For CuSbF4 (Cmmm), the pressure was sought at which the lattice parameter a equalled 6.7578 Å to within 0.0100 Å. The lattice parameter a was calculated with PET-MAD-S 1.6 using UPET. No settings other than 0, 2, 4, 6 and 8 GPa could be used for the runs.

A first calculation was carried out at 2 GPa and gave 6.8834 Å.

The current value was too high, and because pressure usually shortens the lattice parameters, the search turned to the side this implied. At 6 GPa the result was 6.7517 Å. This value satisfied the tolerance set for the target, and the search finished after two runs in total.